Target: a band gap of 3.4 eV, within 0.1 eV, for one of 8 crystals with the spinel structure that contain oxygen. Calculations are done one at a time with LDA in GPAW.

The table below gives the volume per atom of the candidates as found in earlier calculations.

| candidate | volume per atom (Å³) |
|---|---|
| ZnGa2O4 | 10.184 |
| ZnAl2O4 | 9.200 |
| ZnIn2O4 | 12.197 |
| Mg2SnO4 | 10.879 |
| Al2CoO4 | 9.215 |
| Mg2SiO4 | 9.175 |
| Mg2TiO4 | 10.181 |
| Mg2GeO4 | 9.821 |

For crystals with the spinel structure that contain oxygen, earlier results link a larger volume per atom with a smaller band gap in most cases. Candidates are picked with this in mind.

The first calculation, for Mg2SiO4, gives 5.2 eV. Since the value is too high, a crystal with a larger volume per atom is chosen next. This is ZnGa2O4, with 10.184 Å³, and it gives 2.6 eV. A straight line through the last two results puts the target at a volume per atom of about 9.874 Å³. Nearest among those left is Mg2GeO4 (9.821 Å³), which gives 3.4 eV. It meets the target of 3.4 eV. This is the crystal sought.